Locating a target band gap among crystals that contain oxygen

Here the task is to find, among 8 crystals that contain oxygen, a crystal with a band gap of 5.51 eV, within 0.20 eV. The band gap is calculated in the unnamed code with BLYP+D4, candidate by candidate.

Previous calculations provide the mean nearest-neighbour distance for all candidates.

| candidate | mean nearest-neighbour distance (Å) |
|---|---|
| SrSb2O6 (P-31m) | 2.08 |
| SiO2 (rutile) | 1.77 |
| SrBi2O6 (P-31m) | 2.19 |
| SiO2 (I4_1/amd) | 1.77 |
| SrBiSbO6 (P312) | 2.10 |
| SiO2 (C2) | 1.62 |
| SiO2 (P1) | 1.62 |
| LaAlO3 (cubic perovskite) | 2.06 |

Previous results for crystals that contain oxygen show mean nearest-neighbour distance and band gap mostly moving in opposite directions, those with a larger mean nearest-neighbour distance having a smaller band gap. This guides the selection. The calculation for the first candidate, SrBiSbO6, yields 1.50 eV. The result is too low. The next candidate therefore has a smaller mean nearest-neighbour distance: SiO2 (C2), at 1.62 Å, which gives 5.75 eV. To bring the value down, a crystal with a larger mean nearest-neighbour distance is needed. SiO2 (rutile), with 1.77 Å, gives 5.46 eV. With this result the search is complete after three runs, and this crystal is the one sought.